To identify the strain along [110] under uniaxial stress giving a minimum direct gap of 9.066 eV (tolerance 0.006 eV) for KTaO3 (cubic perovskite), we performed ωB97X calculations in VASP at several settings. Structural relaxation had been carried out with r2SCAN before the present calculations. Runs are available at 0, +0.5, +1 and +1.5 % and at no other settings.

The first run, at 0 %, gives 9.104 eV. Since the first run was made at an extreme setting and the value obtained was too high, the remaining settings all lie on one side. Of these, +1 % is the next, and it gives 9.031 eV. A straight line through the last two runs reaches the target at about +0.52 %. The nearest available setting is +0.5 %, which gives 9.069 eV. As this falls within the tolerance, the search stops, having taken three runs in total.

The runs discussed in this section are tabulated below in order of execution.

| strain (%) | minimum direct gap (eV) |
|---|---|
| 0 | 9.104 |
| 1 | 9.031 |
| 0.5 | 9.069 |